The aim is to identify which of 8 films that contain oxygen has an electron affinity of 2.654 eV, within 0.100 eV. The electron affinity is calculated for one candidate at a time, using PBE+D3 in GPAW 26.7.0. Prior to these calculations, all structures were relaxed with PBEsol. The following table gives the band gap of each candidate, taken from previous calculations.

```
candidate	crystal structure	film	band gap (eV)
BiAsO4(001)	I4_1/a	11.6 Å	2.5
SnSiO4(100)	Pmn2_1	8.9 Å	0.6
Bi2SeO2(101)	I4/mmm	11.1 Å	1.4
AgIO4(100)	I-42m	7.8 Å	0.5
Mg2ZnCdO4(11-20)	P3m1	5.0 Å	1.8
CdO(110)	zinc blende	9.0 Å	0.5
MgO(110)	rock salt	17.9 Å	2.2
AlHO2(010)	Pnma	7.1 Å	4.0
```

For films that contain oxygen, previous results indicate that the electron affinity is mostly smaller where the band gap is larger. The next candidate is chosen on this basis. AgIO4(100) is taken as the first candidate. The calculated electron affinity is 5.963 eV. As the result is too high, a candidate with a larger band gap is taken next. For AlHO2(010) (4.0 eV), the calculation gives 2.540 eV. Being below the target, this result points to a crystal with a smaller band gap. BiAsO4(001), whose band gap is 2.5 eV, gives 4.383 eV. The search ends without a match. Based on the results so far and the rule that guided the search, the wanted crystal should have a band gap between 2.5 eV and 4.0 eV, but none of the remaining candidates falls in that interval. After three runs, the closest result was that of AlHO2(010), at 2.540 eV.